I wanted to know at which biaxial strain in the (10-10) plane the density of MoBr3 (P6_3/mcm) would come to 4.98 g/cm³, within 0.01 g/cm³. This was worked out with PBE+D3(BJ) calculations in VASP. The only settings at which runs could be carried out were -0.8, 0, +0.8 and +1.6 %.

The first setting tried was +0.8 %, and the result was 4.92 g/cm³.

At this point the value was too low. From physics, stretching a crystal usually lowers its density. Following this, 0 % was run next and gave 4.98 g/cm³.

This met the target of 4.98 g/cm³ within the tolerance, so the search was complete.